## Finding the strain along [001] under uniaxial stress that gives GaB5As6 (Pmm2) a target mean nearest-neighbour distance

I want the strain along [001] under uniaxial stress at which the mean nearest-neighbour distance of GaB5As6 (Pmm2) reaches 2.097 Å, within 0.001 Å. I calculate it with r2SCAN in VASP. My choice is limited to -3, -2, -1 and 0 %.

At 0 % the result is 2.105 Å. I need to correct a value that is too high. Given that stretching a crystal usually moves its atoms apart, the setting to try is -2 %. It yields 2.097 Å. This result is within the tolerance, so no further runs are needed.